The goal is the strain along [0001] under uniaxial stress that brings the mean nearest-neighbour distance of CuS (P6_3/mmc) to 2.181 Å, within 0.001 Å. We calculate with r2SCAN+D3(BJ) in VASP. A run is possible at 0, +1.2, +2.4 and +3.6 %, and at no setting in between or beyond.

The search begins at +2.4 %, which gives 2.179 Å. Because the value is too low and stretching a crystal usually moves its atoms apart, the search chooses +3.6 % next. That run returns 2.182 Å.

This lies within the tolerance, so the search stops. Between the runs, interpolation reaches exactly 2.181 Å at roughly +3.20 %.